The question was at which pressure the volume per atom of BaCaZr2O6 (P4/mmm) comes to 14.25 Å³, within 0.05 Å³. I answered it by calculations with PET-OMat-S in UPET 0.3.1. The calculations can only be carried out at 0, 3, 6 and 12 GPa, so the answer is limited to these settings.

I began at 0 GPa, which gave 14.66 Å³. It is known that pressure lowers the volume per atom. As the value was too high, the next run used 3 GPa, and the result was 14.38 Å³. Since the last step helped but did not go far enough, I continued to 6 GPa, which gave 14.13 Å³. I was not able to find a setting that reaches the target. The results for 3 GPa and 6 GPa, which are adjacent among the available settings, bracket 14.25 Å³ without either being within the tolerance. The closest result is that of 6 GPa, 14.13 Å³. On a straight line between the two, the target would be reached at about 4.6 GPa.